## Finding the biaxial strain in the (110) plane that gives Ca2SiO4 (I4/mmm) a target maximum zone-centre phonon frequency without LO shift

We search for the biaxial strain in the (110) plane that brings the maximum zone-centre phonon frequency without LO shift of Ca2SiO4 (I4/mmm) to 765.42 cm⁻¹ ± 2.00 cm⁻¹. All runs use PBEsol in VASP. Only the settings -1, 0, +1 and +2 % can be used.

A first calculation at 0 % yields 742.64 cm⁻¹. The value is too low, and the direction is not yet known. A run at +1 % gives 737.39 cm⁻¹.

We reverse direction and run at -1 %. The result is 764.49 cm⁻¹. This is within the tolerance, so the search ends.